Among 12 crystals that contain hafnium, the search is for a crystal with a maximum zone-centre phonon frequency without LO shift of 652.83 cm⁻¹, within 20.00 cm⁻¹, and the candidates are taken one by one and calculated with MACE-MPA-0 using MACE 0.3.16.

The table below gives the mean nearest-neighbour distance of the candidates, taken from earlier calculations.

| candidate | mean nearest-neighbour distance (Å) |
|---|---|
| Hf3WO8 (Pmmm) | 2.1871 |
| KHf2FeO6 (Amm2) | 2.0832 |
| Hf3TiSe8 (Pmm2) | 2.5783 |
| HfGeO4 (P-42_1m) | 1.9449 |
| Hf2Ta3NbC6 (Pm) | 2.2488 |
| ZrHfSnPb3O9 (P3m1) | 2.1386 |
| HfRu2Ge (P4/mmm) | 2.6871 |
| Zr2HfNbN4 (P-6m2) | 2.2547 |
| Zr3Hf4N7 (R-3m) | 2.2591 |
| HfCoSiGe (Pm) | 2.4015 |
| HfRuSn2O6 (I4/m) | 2.1322 |
| Hf3TiB4 (Cmmm) | 2.3624 |

Previous results for crystals that contain hafnium suggest an opposing trend: where the mean nearest-neighbour distance is larger, the maximum zone-centre phonon frequency without LO shift is mostly lower, and the search draws on this. The search begins with KHf2FeO6, whose maximum zone-centre phonon frequency without LO shift comes out as 749.79 cm⁻¹. With the value too high, the next choice is ZrHfSnPb3O9, which has a larger mean nearest-neighbour distance of 2.1386 Å and gives 730.93 cm⁻¹. Drawing a straight line through the two most recent results places the target near a mean nearest-neighbour distance of 2.3680 Å, so Hf3TiB4, the closest of those left at 2.3624 Å, is calculated next and yields 501.30 cm⁻¹. From a straight line through the last two results, the target should correspond to a mean nearest-neighbour distance of roughly 2.2147 Å, and the nearest remaining candidate, Hf3WO8 with 2.1871 Å, gives 659.87 cm⁻¹. The search therefore ends with this crystal, which matches the target of 652.83 cm⁻¹ after four runs.